Using PBEsol in VASP, I search for the strain along [0001] under uniaxial stress that gives Al2B3N5 (R3m) a minimum direct gap of 3.329 eV, with a tolerance of 0.030 eV. The available settings are -1.5, 0, +1.5 and +3 %. I cannot run the calculation at any other value.

I start at 0 %, which gives 3.535 eV. Too high so far. I need a second point to see the direction, and the run at -1.5 % gives 3.656 eV. Drawing a straight line through the last two points, I expect the target at about +2.6 %. The run at +3 %, the nearest setting, gives 3.279 eV. Since the target falls between the values at 0 % and +3 %, I try +1.5 % next and get 3.407 eV. The search ends without a match. The target of 3.329 eV lies between the results for +1.5 % and +3 %, two neighbouring settings, but neither result is within the tolerance. The closest is +3 %, with 3.279 eV. A straight line between the two results reaches the target at about +2.4 %.